## Cd2SO (P4/mmm): finding the biaxial strain in the (110) plane that gives a chosen volume per atom

We seek the biaxial strain in the (110) plane at which the volume per atom of Cd2SO (P4/mmm) comes to 17.442 Å³, within 0.020 Å³. Each run is a calculation with PET-OMat-S in UPET 0.3.1. Runs are possible at -1, -0.5, 0, +0.5 and +1 % and at no other setting.

We begin at -0.5 %. The result is 17.339 Å³. The current value is too low. Since stretching a crystal usually gives it more volume, the setting should move accordingly. The next run uses 0 %. Its value is 17.430 Å³. This lies within the tolerance. The search ends here.